The aim is the biaxial strain in the (001) plane that brings the maximum zone-centre phonon frequency without LO shift of NiW (P4/mmm) to 211 cm⁻¹, within 2 cm⁻¹. Calculations with r2SCAN in VASP answer this. Runs exist for -1.6, -0.8, 0, +0.8 and +1.6 % and for no other setting.

A first run at 0 % gives 224 cm⁻¹. Too high, but with one run the direction is unknown. A second run at -0.8 % gives 231 cm⁻¹.

A linear estimate from the last two runs puts the target at about +1.49 %. The nearest setting available is +1.6 %, which gives 211 cm⁻¹. This is within tolerance of the target, and the search ends.